Which biaxial strain in the (001) plane gives HfSiO4 (I4_1/amd) the volume per atom we want?

The task is to find the biaxial strain in the (001) plane at which HfSiO4 (I4_1/amd) has a volume per atom of 11.07 Å³, within 0.02 Å³, using PBEsol calculations in the unnamed code. Runs are possible at 0, +1, +2 and +3 %, and at no other settings.

A first calculation is made at 0 %. It returns 10.77 Å³. The result so far is too low, and physics points the way: stretching a crystal usually gives it more volume. Moving accordingly to +1 % gives 10.92 Å³. Drawing a straight line through the last two results points to roughly +2.0 %. The closest setting on offer, +2 %, yields 11.08 Å³. This lands close enough to the target of 11.07 Å³, and the search stops there.